Screening point defects in crystals that contain iridium by substitution energy

The question is which of 8 point defects in crystals that contain iridium has a substitution energy of −1.8 eV, within 0.1 eV. The substitution energy is calculated with LDA in VASP, one candidate at a time.

Earlier calculations give the distance to the site's neighbours for every candidate. They are listed here.

| candidate | crystal structure | defect | mean distance to neighbours (Å) |
|---|---|---|---|
| Al6CuIrMo | I4mm | Au-doped, cell of 36 atoms | 2.59 |
| V3Ir | Pm-3n | Mn-doped, cell of 32 atoms | 2.57 |
| Cr3Co3Ir2 | P-6m2 | Mo-doped, cell of 24 atoms | 2.56 |
| IrSbS | Pmn2_1 | B-doped, cell of 24 atoms | 2.38 |
| Ba2CaIrO6 | Fm-3m | La-doped, cell of 30 atoms | 2.85 |
| InIrBi | half-Heusler | Sb-doped, cell of 24 atoms | 2.70 |
| Al3Rh2Ir | Cmmm | Sn-doped, cell of 24 atoms | 2.63 |
| AlCu6Ir | R-3m | Sn-doped, cell of 32 atoms | 2.56 |

Earlier results for point defects in crystals that contain iridium show a trend. Those with a larger distance to the site's neighbours mostly have a lower substitution energy. This trend guides the choice of candidates.

1. Candidate one is Sb-doped InIrBi. Its calculated substitution energy is −0.5 eV.
2. This lies above the target. Next is La-doped Ba2CaIrO6, whose distance to the site's neighbours is larger, at 2.85 Å. Its result is −1.8 eV.

This crystal reaches −1.8 eV within the tolerance. The search stops here.